The question is at which biaxial strain in the (001) plane the density of ScAl2InO6 (P2_1/c) reaches 4.504 g/cm³, within 0.007 g/cm³. I answered it with PBE calculations in the unnamed plane-wave code. For this I'm restricted to runs at -1, -0.5, 0, +0.5 and +1 %.

I started at 0 % and got 4.569 g/cm³. The current value is too high. I went to +1 % because stretching a crystal usually lowers its density, and that run returned 4.503 g/cm³. This is close enough to 4.504 g/cm³, so no further runs were needed.